The objective was a minimum direct gap of 1.4 eV, within 0.2 eV, from one of 10 crystals that contain zirconium. Candidates were calculated one after another in GPAW with HSE06@PBE. Structural relaxation had been done separately, with PBE.

The mean atomic mass was known for each candidate in advance:

| candidate | structure | mean atomic mass (u) |
|---|---|---|
| BaZrAl2O6 | Imm2 | 38 |
| ZrHfGe2Se8 | P2 | 87 |
| ZrSiSn2O8 | C2/m | 40 |
| BaZr2PbO6 | I-42m | 62 |
| MgZrO3 | I4/mcm | 33 |
| ZrSi2GeO8 | R3m | 29 |
| KLaZr2O6 | Pmma | 46 |
| ZrSeS | R3m | 67 |
| Ba2ZrHfO6 | Fm-3m | 64 |
| BaZrAl2S6 | I-42m | 47 |

Among crystals that contain zirconium, earlier data showed mean atomic mass and minimum direct gap mostly moving in opposite directions: a higher mean atomic mass usually meant a smaller minimum direct gap. Candidates were picked accordingly.

1. A first calculation for Ba2ZrHfO6 returned 5.1 eV.
2. To bring the value down, a higher mean atomic mass was needed. ZrHfGe2Se8, at 87 u, was calculated and returned 1.4 eV.

This crystal matched the requirement, and the search ended after two runs.